Calculations with WC in SIESTA were run one candidate at a time to find which of 8 crystals that contain germanium gives a band gap of 0.276 eV within 0.050 eV.

Previously calculated mean nearest-neighbour distances of the candidates are listed below.

```
candidate,structure,mean nearest-neighbour distance (Å)
CaBe2Ge2,P4/nmm,2.468
SiGe2SnO8,Imm2,1.860
SiGeO4,I-4,1.665
Si3Ge,P-4m2,2.382
Ni4Si3Ge,Pmm2,2.343
ZrSiGeC,R3m,2.096
ZrHf2GeO8,Pmm2,2.015
TaNbGeSe,P1,2.615
```

Among crystals that contain germanium, earlier data showed mean nearest-neighbour distance and band gap mostly moving in opposite directions: a larger mean nearest-neighbour distance usually meant a smaller band gap. Candidates were picked accordingly.

SiGeO4 was calculated first. Its band gap came out at 4.541 eV.

With the result too high, the search moved to a larger mean nearest-neighbour distance: TaNbGeSe (2.615 Å), which gave 0.000 eV.

A linear estimate from the last two results placed the target near a mean nearest-neighbour distance of 2.557 Å. The closest remaining candidate, CaBe2Ge2 at 2.468 Å, returned 0.000 eV.

Too low. The next candidate, Si3Ge, had a smaller mean nearest-neighbour distance (2.382 Å) and gave 0.272 eV.

This crystal matched the requirement, and the search ended after four runs.